For SiO2 (P3_121), we searched for the pressure yielding a density of 2.84 g/cm³ within 0.03 g/cm³, with each run calculated at the PBE level in Quantum ESPRESSO 7.5. Runs can be carried out only at 0, 3, 6 and 12 GPa, with no intermediate settings.

The first run, at 3 GPa, gives 2.69 g/cm³. So far the value is too low. It is known that pressure raises the density, and the search therefore continues with 6 GPa, for which we obtain 2.84 g/cm³. This agrees with the target of 2.84 g/cm³ within the tolerance, and the search therefore ends here.